Calculations with PBEsol in GPAW 26.7.0 are used to find, among 8 manganese-doped crystals, a crystal whose substitution energy equals 1.9 eV to within 0.3 eV. Only one candidate is calculated at a time.

Earlier calculations provide the distance to the site's neighbours of every candidate, as summarised in the table below.

<table>
<tr><th>candidate</th><th>crystal structure</th><th>defect</th><th>mean distance to neighbours (Å)</th></tr>
<tr><td>Si5C3</td><td>P-43m</td><td>Mn-doped, cell of 32 atoms</td><td>2.214</td></tr>
<tr><td>SiS2</td><td>I-42d</td><td>Mn-doped, cell of 24 atoms</td><td>2.176</td></tr>
<tr><td>LiGa2AgTe4</td><td>I-4</td><td>Mn-doped, cell of 32 atoms</td><td>2.646</td></tr>
<tr><td>HfSiO4</td><td>I4_1/amd</td><td>Mn-doped, cell of 36 atoms</td><td>2.165</td></tr>
<tr><td>YF3</td><td>ReO3 type</td><td>Mn-doped, cell of 32 atoms</td><td>2.000</td></tr>
<tr><td>SiGe</td><td>Cm</td><td>Mn-doped, cell of 36 atoms</td><td>2.384</td></tr>
<tr><td>Al</td><td>hcp</td><td>Mn-doped, cell of 48 atoms</td><td>2.775</td></tr>
<tr><td>BiSbTe3</td><td>–</td><td>Mn-doped, sheet, cell of 20 atoms</td><td>2.784</td></tr>
</table>

The choice of the next candidate was guided by earlier results for manganese-doped crystals, according to which the substitution energy mostly falls as the distance to the site's neighbours rises.

The first candidate is Mn-doped Si5C3, for which a substitution energy of 2.4 eV is obtained. This result is too high, so a crystal with a larger distance to the site's neighbours is taken next: Mn-doped SiGe, with a distance to the site's neighbours of 2.384 Å. It gives 2.1 eV. This is within the tolerance of the target, 1.9 eV, and this crystal is therefore identified as the one sought. The search ended after two runs.